Finding the right share of Pd replaced by Rh for a chosen shear modulus in Pd (fcc)

At which share of Pd replaced by Rh does the shear modulus of Pd (fcc) reach 171.05 GPa, within 6.00 GPa? Calculations with PBEsol in VASP 6.6.1 can answer this. Runs were possible at a fixed set of settings only. These were 0, 25, 50, 75 and 100 %.

A first calculation at 50 % gives 103.20 GPa. That is too low. One run does not show which way to go, so we try 100 %. It gives 174.53 GPa. This is close enough to the target of 171.05 GPa. The search stops after two runs.